The task is to determine the share of Hg replaced by Cd that brings the lattice parameter c of HgTe (wurtzite) to 7.5315 Å ± 0.0020 Å, by calculations with PET-OMAD-S in UPET. The accessible settings are limited to 0, 16.7, 66.7, 83.3 and 100 %.

The search begins at 0 %, which gives 7.5623 Å. A value too high at the extreme setting leaves settings on one side only. Of these, 16.7 % comes next. Its result is 7.5582 Å. The value moved toward the target without reaching it, so the search continues to 66.7 %. There the result is 7.5453 Å. The target has not yet been reached in this direction, so 83.3 %, further along, is tried next and gives 7.5375 Å. The last two runs, joined by a straight line, meet the target near 96 %. Of the available settings, 100 % is closest. It gives 7.5317 Å. This is within the tolerance, and the search ends.